We determine the biaxial strain in the (0001) plane at which ScAlGa2N4 (P3m1) has a minimum direct gap of 2.676 eV. The tolerance is 0.020 eV. Calculations use r2SCAN as implemented in VASP 6.6.1. The geometries come from an earlier relaxation with PBE. Calculations are available only at 0, +1.2, +2.4 and +3.6 %.

At 0 %, the first calculation yields 2.772 eV. Starting from the end of the range gives a value that exceeds the target. All remaining settings lie on one side. The next choice is +2.4 %, giving 2.541 eV. A linear estimate places the target near +1.0 %. The closest available setting is +1.2 %. The run gives 2.688 eV. This agrees with the target within the tolerance, and the search ends.

The table below gives every run in chronological order.

```
strain (%)  minimum direct gap (eV)
0                             2.772
2.4                           2.541
1.2                           2.688
```